Among 12 crystals that contain carbon, we seek one with a longitudinal speed of sound of 6.44 km/s (within 0.10 km/s). Candidates are calculated singly, with PET-OMat-S in UPET, until one meets this. As a guide, the table below shows the mean atomic mass of each candidate, known beforehand.

| candidate | structure | mean atomic mass (u) |
|---|---|---|
| TiNb4CN4 | C2/m | 49 |
| Hf3TaC4 | R-3m | 96 |
| HfTiCN | P3m1 | 63 |
| Si3Ge4SnC8 | Fmm2 | 37 |
| Zr7HfC3N5 | Cm | 58 |
| Zr2SiC3 | Cm | 41 |
| Nb3CN2 | Immm | 53 |
| Ta3Al3C5 | P6_3/mmc | 62 |
| TaV2SiC2 | P3m1 | 56 |
| SiCN2 | Pmn2_1 | 17 |
| Hf2TiCN2 | P3m1 | 74 |
| Si4SnC5 | P3m1 | 29 |

The choice is guided by earlier results for crystals that contain carbon, in which those with a higher mean atomic mass mostly have a lower longitudinal speed of sound. For the first candidate, Zr2SiC3, the longitudinal speed of sound comes out at 7.30 km/s. The result is above the target. We therefore move to a higher mean atomic mass and take TiNb4CN4 (49 u), which gives 7.67 km/s. Here the rule of thumb fails, as TiNb4CN4 is further from the target. Since mean atomic mass is not all that counts, we proceed with the search. As the result lies above the target, the next choice is HfTiCN, with a higher mean atomic mass of 63 u. It gives 6.60 km/s. That is too high, so the next candidate is a crystal with a higher mean atomic mass: Hf2TiCN2, whose mean atomic mass is 74 u. It gives 6.46 km/s. This crystal meets the requirement, and the search is complete.